For Zn4CdS5 (I-4m2), the aim is to find the biaxial strain in the (110) plane at which the mean nearest-neighbour distance comes to 2.3818 Å within 0.0010 Å. Calculations with Stillinger-Weber, carried out in LAMMPS 22 Jul 2025, settle the matter. Runs are possible at no settings other than 0, +1, +2 and +3 %, so the question can be answered only to within the spacing of this set.

We begin at 0 %, where the calculation gives 2.3668 Å. It is known that stretching a crystal usually moves its atoms apart. With the current value too low, this fixes the side on which the search must continue, and the run with +1 % returned 2.3737 Å. The last two runs, joined by a straight line, suggest that the target is reached at about +2.2 %. We therefore take +2 %, the nearest setting, and obtain 2.3811 Å. This meets the target 2.3818 Å within the tolerance, which concludes the search after three runs.